One at a time, candidates from 14 crystals that contain nitrogen are calculated with TPSS in VASP 6.6.1 until one shows a band gap of 4.7 eV, within 0.2 eV. The structures entering these calculations are those obtained earlier by relaxation with PBEsol. The candidates and their known mean atomic masses are as follows.

| candidate | structure | mean atomic mass (u) |
|---|---|---|
| Si3N4 | P31c | 20 |
| Cr4AlN3 | P6_3/mmc | 35 |
| RbYCdN2 | P-4m2 | 63 |
| MoN | P-62m | 55 |
| MgHfAl4N6 | Cm | 33 |
| Sc5GaN6 | P2/m | 32 |
| TaN | I4_1md | 97 |
| B3PN2 | Cm | 15 |
| MgSiN2 | Pna2_1 | 20 |
| YIn3N4 | R-3m | 61 |
| ZrHf3N4 | Pm-3m | 85 |
| Al5GaN6 | P3m1 | 24 |
| Zr4Nb2C3N3 | P-3m1 | 52 |
| TiVCN | P3m1 | 31 |

The choice of candidates rests on earlier results for crystals that contain nitrogen: in these, a higher mean atomic mass usually comes with a smaller band gap.

MgHfAl4N6 is taken first, with a result of 3.7 eV. The result is too low. The next candidate therefore has a lower mean atomic mass: Si3N4, at 20 u, which gives 4.7 eV. The value matches 4.7 eV within the tolerance, so this is the crystal sought.